# Locating a target electron affinity among films that contain phosphorus

The task is to pick, from 12 films that contain phosphorus, a crystal with an electron affinity of 4.305 eV within 0.060 eV. We calculate the electron affinity with HSE06@PBE in GPAW, one candidate at a time. The geometries used here come from an earlier relaxation with PBE. Earlier calculations provide the band gap of each candidate, and we list these values here.

| candidate | crystal structure | film | band gap (eV) |
|---|---|---|---|
| B2PN(11-20) | P3m1 | 8.7 Å | 1.71 |
| AlGa2P3(11-20) | P3m1 | 3.9 Å | 2.78 |
| Li3P(11-20) | P6_3/mmc | 6.3 Å | 1.64 |
| Li3PS4(100) | I-42m | 5.6 Å | 3.81 |
| Mg2PCl(11-20) | P3m1 | 11.9 Å | 2.32 |
| Al4As3P(010) | Cm | 6.0 Å | 1.01 |
| LiP5(100) | Pna2_1 | 10.5 Å | 1.31 |
| GaInP2(11-20) | P3m1 | 6.1 Å | 1.76 |
| Ga4SbAsP2(100) | – | 8 Å, Sb at the surface | 2.00 |
| AlGa2As2P(010) | Imm2 | 4.0 Å | 2.50 |
| ZnSiP2(110) | I-42d | 9.6 Å | 1.67 |
| Al5Ga5In5As9P6(010) | – | 10 Å, P at the surface | 1.45 |

Since earlier results for films that contain phosphorus show that a larger band gap mostly goes with a smaller electron affinity, this trend serves as a guide in the search.

Starting with AlGa2As2P(010), we obtain 3.256 eV. The value lies below the target, so the next candidate should have a smaller band gap. We choose LiP5(100) (1.31 eV) and obtain 3.573 eV. Being below the target, this points to a smaller band gap, so we try Al4As3P(010) at 1.01 eV. It yields 4.842 eV. A search of this kind can end without a result, and this one did. The rule that steered the search, together with the values already obtained, places the wanted band gap between 1.01 eV and 1.31 eV. None of the remaining candidates lies in that interval, and the closest result, 4.842 eV, belonged to Al4As3P(010).